# Setting the lattice parameter a of LaIrSi3 (I4mm) by means of the share of Si replaced by Al

At what share of Si replaced by Al does the lattice parameter a of LaIrSi3 (I4mm) come to 4.3135 Å, within 0.0010 Å? Calculations with r2SCAN in VASP 6.6.1 provide the answer. Only a fixed set of settings could be run, namely 0, 3.7, 6.67 and 16.67 %.

At 6.67 %, the first calculation yielded 4.2953 Å. The value was too low. Since one run alone does not indicate the direction, a second run followed at 3.7 %, giving 4.2907 Å. A straight line through the last two runs reaches the target at about 18.4 %. The nearest available setting is 16.67 %, and it gave 4.3128 Å. The result meets the target of 4.3135 Å within the tolerance, which ended the search after three runs.